The target is a volume per atom of 11.28 Å³ for Sc4InN5 (C2/m), with a tolerance of 0.01 Å³. We vary the strain along [100] under uniaxial stress and calculate each setting with PBEsol in Quantum ESPRESSO. We can run the calculation at -2, -1, 0, +1 and +2 %, and at no other setting.

At 0 %, the first calculation gives 11.42 Å³.

The result so far is too high, and stretching a crystal usually gives it more volume. On that basis the search continues with −2 %, which returns 11.28 Å³.

This meets the target of 11.28 Å³ within the tolerance, so no further runs are needed.